Screening crystals of four elements for a target mean nearest-neighbour distance

The aim is to find, among 13 crystals of four elements, one with a mean nearest-neighbour distance of 1.8543 Å within 0.0300 Å. Candidates are calculated one by one using PET-OMAD-S+D3(BJ) in UPET.

The mean atomic mass of each candidate is already known and is listed below.

| candidate | mean atomic mass (u) |
|---|---|
| CaMgPb2P4 (I-4) | 75 |
| GaCuPCl (I2_12_12_1) | 50 |
| GaInAsN (P3m1) | 68 |
| MgZnHgS3 (P3m1) | 64 |
| CaZnC2O6 (R-3) | 23 |
| Li2BiAsO6 (R3) | 39 |
| AlGaInN3 (P2_1) | 42 |
| Al2GaSb2As (Imm2) | 74 |
| Si3Ge2SnN8 (Pm) | 33 |
| LiGaSeS (P2/c) | 47 |
| ScNbPb2O6 (Amm2) | 65 |
| NaLiTa2S6 (R32) | 58 |
| BiSb5Te6Se3 (Cm) | 121 |

Earlier results for crystals of four elements show that those with a higher mean atomic mass mostly have a larger mean nearest-neighbour distance, and this guides the choice of the next candidate.

1. First, LiGaSeS is calculated, giving 2.4785 Å.
2. Too high. The next choice is CaZnC2O6, whose mean atomic mass of 23 u is lower, and it yields 1.4739 Å.
3. A linear estimate from the last two results suggests a mean atomic mass of roughly 32 u. The nearest remaining candidate is Si3Ge2SnN8, at 33 u, which yields 1.7742 Å.
4. From the last two results, a linear estimate places the target at about 36 u in mean atomic mass. Among those left, Li2BiAsO6 is nearest, with 39 u, and returns 1.9240 Å.

After four runs, the workflow stops without finding a suitable crystal. The rule that guided the search, taken together with the values obtained, places the required mean atomic mass between 33 u and 39 u. No untried candidate lies within that interval. The nearest value came from Li2BiAsO6, with 1.9240 Å.